For GaN (rock salt), the aim is to find the biaxial strain in the (110) plane at which the strain normal to the plane comes to −0.653 % within 0.070 %. Calculations with LDA, carried out in VASP 6.6.1, settle the matter. At our disposal are runs at the settings -1.5, -0.75, +0.75 and +1.5 % and at no others, and it is within this set that the answer has to be found.

Starting at −1.5 %, one obtains 0.752 %. It is known that a crystal that is stretched in a plane usually gets thinner across it. With the current value too high, this fixes the side on which the search must continue, and the run with +0.75 % returned −0.338 %. A linear estimate from the last two results places the target at about +1.40 %, so the next run is made at +1.5 %, the closest setting available, and gives −0.646 %. The result falls within the tolerance of the target, and the search is complete after three runs.